I had 8 crystals that contain vanadium and wanted one with a formation energy of -1.1212 eV/atom, give or take 0.0500 eV/atom. Using LDA in SIESTA, I calculated the formation energy for one candidate after another. For each candidate, the mean nearest-neighbour distance is known from earlier calculations. Here are the values.

```
candidate,structure,mean nearest-neighbour distance (Å)
VSn2Te3SeS2,P3m1,2.6776
ZrV5CN5,P3m1,2.0451
V2WMoS8,Pmm2,2.3415
HfV3O8,C2/m,1.9073
Ti3VSi4,Pm,2.4318
HfV3Si4,Pm,2.4289
Zr2TiVSi4,Pmm2,2.5516
V3Pt2Re3,P-6m2,2.6251
```

Earlier results for crystals that contain vanadium show that those with a larger mean nearest-neighbour distance mostly have a higher formation energy, and I used this to guide my choice.

The search opens with Zr2TiVSi4, whose formation energy turns out to be -0.5855 eV/atom.

The result is above the target, so I picked HfV3Si4, whose mean nearest-neighbour distance is smaller at 2.4289 Å. It gives -0.5291 eV/atom.

With HfV3Si4, the value went the wrong way despite the rule of thumb. Clearly the mean nearest-neighbour distance is not the whole story, and the search continues. Since the value is too high, I chose V2WMoS8, with a mean nearest-neighbour distance of 2.3415 Å, which is smaller. The result is -1.1222 eV/atom.

This is the crystal I was looking for, and the search ends after three runs.